In this exercise we look for the pressure at which Zn4SeS3 (P3m1) has a mean nearest-neighbour distance of 2.3188 Å, within 0.0020 Å. The calculations are done with PBEsol in VASP 6.6.1. Runs are available only at 0, 1.5, 3 and 4.5 GPa, and no intermediate settings may be used.

We begin at 3 GPa and obtain 2.3061 Å.

At this stage the value is too low. It is known that pressure usually brings the atoms closer together, and so the setting 1.5 GPa should bring the value closer to the target. The run gives 2.3193 Å. That is close enough to 2.3188 Å to meet the tolerance, and the search is therefore finished.